The aim is to find, among 10 crystals of three elements, one with a transverse speed of sound of 2.256 km/s, within 0.100 km/s. Candidates are calculated one by one with MACE-MPA-0 in MACE. Below is the mean nearest-neighbour distance for each candidate, as found in earlier calculations.

```
candidate  structure  mean nearest-neighbour distance (Å)
FeSiPb          Ima2                                2.608
AlPSe4           I-4                                2.274
ZrTa8Nb          P-1                                2.858
VMo3N4         P-3m1                                2.146
Li2LaCd      Heusler                                3.124
SiSn2N4       spinel                                1.931
Zr3NbO8         Pmmm                                2.203
Ti2FeMo         P2/m                                2.577
Hf5B4N          R-3m                                2.386
AuSnAs            C2                                2.595
```

Among crystals of three elements, a larger mean nearest-neighbour distance has mostly gone with a lower transverse speed of sound in earlier results. The choice follows this trend.

The first candidate is AuSnAs, with a transverse speed of sound of 1.270 km/s.

The last result is too low. A smaller mean nearest-neighbour distance points to AlPSe4 (2.274 Å), which gives 1.712 km/s.

Since the value is too low, VMo3N4 is tried next for its smaller mean nearest-neighbour distance of 2.146 Å. It gives 4.726 km/s.

Linear estimate: a mean nearest-neighbour distance of about 2.251 Å. Nearest remaining candidate: Zr3NbO8, at 2.203 Å. Result: 3.823 km/s.

The search for 2.256 km/s ends without a match. Results so far and the search rule point to a mean nearest-neighbour distance between 2.203 Å and 2.274 Å. None of the remaining candidates lies there. Of all four runs, the one for AlPSe4 came closest, at 1.712 km/s.